### Selecting among crystals that contain aluminium by lattice thermal conductivity at 300 K

Among 11 crystals that contain aluminium, one with a lattice thermal conductivity at 300 K of 32.91 W/(m K) is wanted, to within 0.80 W/(m K). The lattice thermal conductivity at 300 K is obtained for each candidate in turn with PBEsol, using GPAW. The following table lists the transverse speed of sound of the candidates, drawn from calculations carried out earlier.

```
candidate	transverse speed of sound (km/s)
AlGaBAs3 (P3m1)	3.3
AlInP2 (R3m)	3.2
Al4SbAs3 (I-42m)	3.1
HgAl2Se4 (I-4)	1.9
Al3BP4 (P-43m)	4.8
GaAlAs2 (I-42d)	3.0
Ga3AlAs4 (P-43m)	2.9
AlGa3Sb4 (P-43m)	2.4
AlBO3 (R-3c)	6.3
Al2InAs3 (P3m1)	2.8
Al2SbP (P-4m2)	3.2
```

Previous work on crystals that contain aluminium shows that a higher transverse speed of sound usually goes with a higher lattice thermal conductivity at 300 K. Within crystals that contain aluminium, this serves as a guide when choosing which candidate to calculate. First, AlInP2 is calculated, giving a lattice thermal conductivity at 300 K of 35.97 W/(m K). Since the result exceeds the target, GaAlAs2 is chosen next for its lower transverse speed of sound of 3.0 km/s. Its value is 33.32 W/(m K). The search therefore ends here, after two runs, with this crystal as the answer.